**Search over pressure for a target volume per atom of LiBr (rock salt)**

At which pressure does the volume per atom of LiBr (rock salt) come to 19.656 Å³? The tolerance is 0.100 Å³. Runs are done with rSCAN in GPAW. The available settings are 0, 1.5, 3 and 6 GPa. No others can be run.

First setting 0 GPa. The value comes out as 20.661 Å³. The value so far is too high. It is known that pressure lowers the volume per atom. So the next setting is 3 GPa. It gives 18.917 Å³.

Drawing a straight line through the two latest runs points to about 1.7 GPa. So the next run is at 1.5 GPa, which gives 19.690 Å³. The value is within the tolerance. The target was 19.656 Å³. Runs made: three runs.